**Biaxial strain in the (0001) plane and the in-plane stress of MgGeO3 (R32)**

Target: an in-plane stress of −5.53 GPa for MgGeO3 (R32), within 1.00 GPa. Variable: biaxial strain in the (0001) plane. Method: PBEsol in VASP 6.6.1. The set of possible settings is fixed. It consists of -2.4, -1.2, +1.2 and +2.4 %.

The first run is at +1.2 %. It gives 4.56 GPa. Because more stretching needs more tensile stress and the current value is too high, the next setting to try is −2.4 %. This yields −10.26 GPa. A straight line through the last two runs reaches the target at about −1.3 %. The nearest available setting is −1.2 %. It gives −4.94 GPa. The result is close enough to the target −5.53 GPa. No further run is needed.

All runs are collected below. They appear in the order in which they were made.

| strain (%) | in-plane stress (GPa) |
|---|---|
| 1.2 | 4.56 |
| −2.4 | −10.26 |
| −1.2 | −4.94 |